# Which of the films with (110) faces that contain silicon has the required net spin moment per atom

The problem is to find which of 10 films with (110) faces that contain silicon has a net spin moment per atom of 1.5 μB, within 0.1 μB. The net spin moment per atom is calculated with r2SCAN in VASP, for one candidate at a time. The geometries were not optimized anew: they had been relaxed beforehand with PBEsol. Earlier calculations provide the density of states near the Fermi level for every candidate. These values are collected below.

| candidate | crystal structure | film | DOS within 0.2 eV of the Fermi level (states/eV per atom) |
|---|---|---|---|
| CoNiSi2(110) | Pmm2 | 4.3 Å | 0.48 |
| Mn2Fe5Si7(110) | – | 14 Å, Mn at the surface | 0.20 |
| CdCoIrSi(110) | P4mm | 8.0 Å | 0.41 |
| TiVSi4(110) | F222 | 6.0 Å | 0.46 |
| Co5W4Si6(110) | – | 9 Å, W at the surface | 0.55 |
| Mn2RuSi(110) | F-43m | 8.1 Å | 0.69 |
| HfCoIrSi2(110) | Cmme | 9.5 Å | 0.45 |
| Ti4Co5Si6(110) | – | 9 Å, Ti at the surface | 0.43 |
| CrFeSi4(110) | – | 8 Å, Cr at the surface | 0.61 |
| MnFeSi4(110) | – | 8 Å, Mn at the surface | 0.50 |

Earlier results for films with (110) faces that contain silicon show that those with a higher density of states near the Fermi level mostly have a larger net spin moment per atom as well. This guides the choice of the next candidate.

The first candidate is CdCoIrSi(110). Its net spin moment per atom comes out as 0.2 μB. This is too low, so a crystal with a higher density of states near the Fermi level is taken next: Mn2RuSi(110), with a density of states near the Fermi level of 0.69 states/eV per atom. It gives 1.7 μB. From a linear estimate based on the last two results, the target should lie at a density of states near the Fermi level of about 0.65 states/eV per atom. The nearest candidate left is CrFeSi4(110) (0.61 states/eV per atom), which gives 0.7 μB. The closest result of the search was 1.7 μB, obtained for Mn2RuSi(110). It does not complete the exercise, however. The rule applied throughout, combined with the results so far, confines the wanted density of states near the Fermi level to the interval from 0.61 states/eV per atom to 0.69 states/eV per atom, and no untried candidate has a value there. After three runs, the search is ended without a crystal being found.